### Selecting from crystals of space group P3m1 by bulk modulus

Among 11 crystals of space group P3m1, we look for a bulk modulus of 52.6 GPa, to within 2.0 GPa, running PET-MAD-S 1.6+D3(BJ) in UPET 0.3.1 for one candidate after another.

Earlier calculations give the mean nearest-neighbour distance of each candidate:

| candidate | mean nearest-neighbour distance (Å) |
|---|---|
| Ga3SbAsP | 2.428 |
| Hf2Se3S | 2.623 |
| Ga3InSb4 | 2.662 |
| Al3As2P | 2.403 |
| GaAlN2 | 1.904 |
| Mg3Se2S | 2.499 |
| Al2InP2N | 2.240 |
| Ga3InS4 | 2.381 |
| Cd2TeS | 2.606 |
| Zn2NCl | 2.031 |
| Hg3SeS2 | 2.581 |

Among crystals of space group P3m1, earlier results show that a larger mean nearest-neighbour distance mostly goes with a lower bulk modulus, and the choice follows this.

First up: Hf2Se3S, with a bulk modulus of 35.2 GPa. Too low. Turning to a smaller mean nearest-neighbour distance, the next candidate is Mg3Se2S (2.499 Å), which gives 51.5 GPa. This crystal is the one sought, matching 52.6 GPa. The search ends after two runs.